Searching crystals of space group Pmmm for a chosen maximum zone-centre phonon frequency without LO shift

Here the question is which of 10 crystals of space group Pmmm reaches a maximum zone-centre phonon frequency without LO shift of 792 cm⁻¹, within 20 cm⁻¹. We answer it by calculating one candidate after another with PBE in the unnamed code.

The table below collects the volume per atom of every candidate, taken from earlier calculations.

```
candidate   volume per atom (Å³)
Al3CoRu2                   12.99
ZrHfSn2O8                  12.80
HfTi2NbSi4                 15.76
ZrHfSi2O8                  10.75
Ti2TaNbRu4                 15.27
Ti2SiGe                    15.45
TaInB4                     10.30
Sn2Pb2N3F3                 15.29
ZrHfGe2O8                  11.54
FePd3                      14.69
```

The search draws on a trend among crystals of space group Pmmm: in earlier results, those with a larger volume per atom mostly show a lower maximum zone-centre phonon frequency without LO shift.

We begin with Ti2SiGe and obtain 354 cm⁻¹.

Since the value is too low, the search moves to ZrHfSn2O8, whose volume per atom is smaller at 12.80 Å³. Its result is 751 cm⁻¹.

The result falls short of the target. We turn to a crystal with a smaller volume per atom, ZrHfGe2O8 with 11.54 Å³, and obtain 839 cm⁻¹.

After three runs, the search ends without a match. The results so far and the guiding rule place the wanted crystal at a volume per atom between 11.54 Å³ and 12.80 Å³, yet none of the untried candidates falls in that range. The closest result belongs to ZrHfSn2O8, at 751 cm⁻¹.